## Screening of crystals that contain aluminium for a given band gap

The aim was to find which of 10 crystals that contain aluminium has a band gap of 4.8 eV, within 0.2 eV. Candidates were calculated one after another using PBEsol+D3(BJ) in VASP. The crystal structures had been relaxed beforehand with a different method, r2SCAN.

For all candidates, the mean atomic mass is known in advance, as listed below.

| candidate | structure | mean atomic mass (u) |
|---|---|---|
| AlGaS3 | C2/m | 39 |
| CaLaAlO4 | I4mm | 39 |
| Al3InO6 | R-3 | 29 |
| MgAl2O4 | spinel | 20 |
| Al3GaO6 | R-3 | 25 |
| AlGaIn2Sb3As | Cm | 96 |
| Al2Ga2SbN3 | Amm2 | 45 |
| AlInP2 | I-42d | 51 |
| Al2O3 | R-3c | 20 |
| Al4GaP4N | Imm2 | 32 |

Earlier results for crystals that contain aluminium show that those with a higher mean atomic mass mostly have a smaller band gap. This trend guides the choice of candidates.

For the first candidate, AlInP2, the band gap came out as 1.6 eV. With the result below the target, we turned to MgAl2O4, whose mean atomic mass of 20 u is lower. It yielded 5.3 eV. From the last two results, a linear estimate puts the target at a mean atomic mass of roughly 24 u. Among those left, Al3GaO6 is nearest with 25 u. It yielded 4.9 eV. It is therefore the crystal that was looked for. The search required three runs.